A sequence of runs with optB86b-vdW in VASP is carried out to identify the share of S replaced by Se at which the electron affinity of HfS2 (single layer) equals 5.619 eV within 0.009 eV. The geometries used here had been obtained beforehand by relaxation with PBEsol. The settings considered here are restricted to 0, 16.7, 83.3 and 100 %.

A first calculation at 16.7 % gives 5.880 eV. The result exceeds the target. A second run, at 83.3 %, is needed to establish the direction, and it gives 5.642 eV. Since the target was approached but not reached, the setting is moved further, to 100 %, resulting in 5.620 eV. The target is thus reached within the tolerance, and the search was completed after three runs.

In the table below, the runs are reproduced in the order in which they were made.

| share replaced (%) | electron affinity (eV) |
|---|---|
| 16.7 | 5.880 |
| 83.3 | 5.642 |
| 100 | 5.620 |